### ReMoSe2S2 (P-6m2): density controlled by biaxial strain in the (0001) plane

Question: at which biaxial strain in the (0001) plane does the density of ReMoSe2S2 (P-6m2) reach 7.68 g/cm³, within 0.01 g/cm³? Calculations with PBE+D3(BJ) in VASP 6.6.1 answer it. The accessible settings are limited to -1, -0.5, 0, +0.5 and +1 %.

A first run at 0 % yields 7.75 g/cm³. The result so far is too high. As stretching a crystal usually lowers its density, the search moves to +1 %, which yields 7.66 g/cm³. The target lies between the results at 0 % and +1 %, so the next run is at +0.5 %. It gives 7.71 g/cm³. The target 7.68 g/cm³ lies between the results of the neighbouring settings +0.5 % and +1 %, yet both miss the tolerance. Closest: +1 %, giving 7.66 g/cm³. Linear interpolation puts the target at about +0.80 %.